Using PET-OMAD-S in UPET, we look for the strain along [11-20] under uniaxial stress at which ZnSiN2 (R3m) has a volume per atom of 10.467 Å³, give or take 0.006 Å³. We can only run the calculation at -2.25, -1.5, -0.75 and 0 %.

We start at −0.75 %, which gives 10.430 Å³. So far the result is too low. We know that stretching a crystal usually gives it more volume, and that points the search toward 0 %. The run with 0 % gave 10.467 Å³. That is inside the tolerance for a target of 10.467 Å³, so we stop after two runs.